Selecting one of the films with (10-10) faces that contain palladium by surface energy

This section records a search among 13 films with (10-10) faces that contain palladium for one with a surface energy of 1.193 J/m², within 0.050 J/m². Each candidate was calculated in turn with MACE-MPA-0 in MACE. The table below lists the mean nearest-neighbour distance of each candidate, taken from earlier calculations.

```
candidate        crystal structure    film  mean nearest-neighbour distance (Å)
Ni2Pd(10-10)             CdI2 type   6.9 Å                                 2.45
NiPdSi(10-10)                P-62m   5.3 Å                                 2.34
CuPd3Sn4(10-10)              P-3m1   7.1 Å                                 2.67
MnPdGe(10-10)                P-62m   4.1 Å                                 2.59
LaZnPd2(10-10)            P6_3/mmc   3.8 Å                                 2.63
PdSb(10-10)              NiAs type  10.7 Å                                 2.72
Pd6SiGe2(10-10)              P-62m   5.8 Å                                 2.50
FePd(10-10)                   R-3m   6.3 Å                                 2.55
Co2Pd(10-10)             CdI2 type   4.6 Å                                 2.42
CoPd(10-10)              NiAs type   9.2 Å                                 2.53
NiPd(10-10)                   R-3m   4.6 Å                                 2.47
Pd2Te3(10-10)                  R-3   8.1 Å                                 2.64
Pd2Si(10-10)                 P-62m  11.3 Å                                 2.45
```

For films with (10-10) faces that contain palladium, earlier results indicate that a larger mean nearest-neighbour distance mostly goes with a smaller value of surface energy, and I chose the candidates with this in mind. For the first candidate, CuPd3Sn4(10-10), the surface energy is 0.727 J/m². Since the result is too low, the next candidate has a smaller mean nearest-neighbour distance. I chose FePd(10-10) (2.55 Å), which gives 1.583 J/m². A straight line through the last two results puts the target at a mean nearest-neighbour distance of about 2.60 Å. Of the remaining candidates, MnPdGe(10-10) comes closest (2.59 Å), and it gives 1.166 J/m². I therefore take this crystal as the answer to the search, after three runs in total.